# Which thickness of a film with (110) faces gives Li2BrCl (P4/mmm) the minimum direct gap we want

Here's the question. At what thickness of a film with (110) faces does the minimum direct gap of Li2BrCl (P4/mmm) reach 5.71 eV, within 0.02 eV? We answer it with PBEsol calculations in GPAW 26.7.0. Structures first, then these numbers. The structures were relaxed with PBE. We can't pick any setting we like. We can run at 5.3, 10.7, 16 and 21.4 Å, and only there.

Let's begin at 16 Å. We get 5.37 eV. We're below the target. Which way to move? One run can't say. So we try 10.7 Å, and get 5.44 eV.

Right direction, too small a step. Next is 5.3 Å. Result: 5.70 eV. That is inside the tolerance. We end the search after three runs.

To sum up, here are all the runs in the order we made them.

```
thickness (Å)  minimum direct gap (eV)
16                                5.37
10.7                              5.44
5.3                               5.70
```